The task: find the biaxial strain in the (0001) plane at which the mean nearest-neighbour distance of Sb (R-3m) comes to 2.922 Å, within 0.001 Å. The runs use PET-OMAD-S in UPET 0.3.1. For this search, the available settings are -1.5, -1, -0.5 and 0 %. Values in between cannot be calculated.

We start at 0 %. The result is 2.927 Å. Here the result is too high. It is known that stretching a crystal usually moves its atoms apart. Following this, we try −1 %. It yields 2.917 Å. The linear estimate from the last two runs is −0.50 %. Nearest to that is −0.5 %, which gives 2.922 Å. That is close enough to 2.922 Å. The search stops after three runs.